## Setting the density of MoS2 (P6_3/mmc) through the biaxial strain in the (0001) plane

For MoS2 (P6_3/mmc), the aim is to find the biaxial strain in the (0001) plane at which the density becomes 5.06 g/cm³, within 0.01 g/cm³. This was done with LDA, using GPAW. I should say that runs are possible at 0, +0.75, +1.5 and +2.25 % and at nothing in between.

Starting at 0 %, the result was 5.24 g/cm³. The value so far is too high. Since stretching a crystal usually lowers its density, the next setting belongs on the side that corrects this, so I tried +1.5 %, which gives 5.12 g/cm³. A straight line through the last two runs reaches the target at about +2.25 %. The nearest setting available is +2.25 %, which gave 5.06 g/cm³. That meets the target within the tolerance, so there was no need to go further. In all, the search used three runs.

For reference, this is the full list of runs, in the same order as they were carried out.

```
strain (%),density (g/cm³)
0,5.24
1.5,5.12
2.25,5.06
```